Finding the pressure that gives GaCuSeS (Cc) the wanted band gap

For GaCuSeS (Cc), I'm looking for the pressure that gives a band gap of 0.714 eV ± 0.020 eV, using PBEsol in GPAW 26.7.0. Calculations were possible at 0, 2, 4 and 8 GPa, and at no other settings.

Starting point 0 GPa, result 0.500 eV. The value from the first run is too low, and that run used the end setting of the range. So the only settings worth trying are on the opposite side. With 2 GPa the result is 0.611 eV.

Drawing a straight line through the last two results puts the target near 3.9 GPa. I ran the nearest setting, 4 GPa, and got 0.715 eV. This one is inside the tolerance, and the search ends with three runs.